For ZrSi2GeO8 (P3), the task is to tune the pressure until the volume per atom is 17.57 Å³ to within 0.20 Å³. The calculations were done with PBE in GPAW 26.7.0. For reference, the setup only allows runs at 0, 2, 4 and 8 GPa.

The first run, at 0 GPa, gives 19.31 Å³. The current value is too high, and pressure lowers the volume per atom. That makes 4 GPa the sensible next step. It gave 17.15 Å³.

With the target bracketed by 0 GPa and 4 GPa, the next setting is 2 GPa, between them. That gives 18.02 Å³. That's where the search stops, with no setting inside the tolerance. The target, 17.57 Å³, lies between what 2 GPa and 4 GPa give, and those two are neighbours. 4 GPa is the closer of the pair at 17.15 Å³, and linear interpolation puts the crossing near 3.0 GPa.